Looking for the share of Sb replaced by As that gives Al3GaSb4 (Pm) the wanted lattice parameter c

Task: tune the share of Sb replaced by As until Al3GaSb4 (Pm) has a lattice parameter c of 7.10 Å, within 0.03 Å. All runs are PET-MAD-S 1.6 in UPET 0.3.1. The available settings are limited to 0, 25, 50, 75 and 100 %, and the answer must be sought among these.

First run at 50 %: 7.25 Å.
That is too high, and one run doesn't show which way to go, so we tried 0 % next. It gives 7.53 Å.
From a straight line through the two latest results, the target should be near 77 %. At 75 %, the closest option, the result is 7.10 Å.
Close enough to 7.10 Å, so we're done.